For Ti2TaWSi4 (Pmm2), we search for the biaxial strain in the (100) plane that gives a volume per atom of 15.02 Å³, within 0.02 Å³, using PBEsol as implemented in VASP 6.6.1. We compute this quantity only at -2, -1, 0, +1 and +2 %.

At 0 %, the calculation yields 14.83 Å³. Because stretching a crystal usually gives it more volume and the present value is too low, we choose +2 % as the next setting. It gives 15.01 Å³. With this value inside the tolerance around the target of 15.02 Å³, the search concludes.